You vary the pressure for VHI (P6_3/mmc) until its density comes to 4.597 g/cm³ within 0.030 g/cm³. The calculations run in VASP with PBE. For this task, you pick your runs from 0, 2, 4 and 6 GPa and from nothing else.

You start at 0 GPa and obtain 4.184 g/cm³.
The current value is too low. From physics we know that pressure raises the density, so 2 GPa is the sensible next choice. It yields 4.404 g/cm³.
From a linear estimate, the target lies at about 3.8 GPa. You run the nearest setting, 4 GPa, which gives 4.592 g/cm³.
With this result the search is complete.